**TiB (Pnma): finding the biaxial strain in the (001) plane that gives the wanted mean nearest-neighbour distance**

At what biaxial strain in the (001) plane does the mean nearest-neighbour distance of TiB (Pnma) reach 2.050 Å, within 0.003 Å? We answer this with PBEsol calculations in GPAW. Keep the available settings in mind. They are -2, -1, 0, +1 and +2 %, and nothing in between.

We start at 0 %. The result is 2.070 Å. With the value too high, we look to what we know: stretching a crystal usually moves its atoms apart. This points to -1 %, which gives 2.052 Å. That falls within the tolerance. We are done after two runs.